Which biaxial strain in the (0001) plane brings the minimum direct gap of Ge3Sn3N8 (R3) to 0.62 eV, give or take 0.02 eV? The answer comes from PBE calculations in VASP. The data set covers -0.8, 0, +0.8 and +1.6 % and no intermediate settings.

A first calculation at 0 % yields 0.49 eV. Too low so far. A single point cannot tell which way the value moves, so another run is made at +1.6 %, giving 0.22 eV.

Following a straight line through the last two points, the target should be reached near -0.77 %. At -0.8 %, the closest available setting, the result is 0.62 eV. This is within the tolerance, so the search ends here.